The aim is an elastic constant C11 of 284.49 GPa for BaSnO3 (cubic perovskite), with a tolerance of 8.00 GPa. The required pressure is located by a series of PBEsol calculations in VASP. The settings considered here are restricted to 0, 5, 10 and 20 GPa.

An initial run is made at 10 GPa and results in 367.17 GPa. Since the value is too high and the direction of change is not yet known, a second calculation is carried out at 0 GPa, yielding 284.00 GPa.

This lies within the tolerance, and the search was concluded after two runs. An exact value of 284.49 GPa would correspond, by interpolation between the runs, to roughly 0.06 GPa.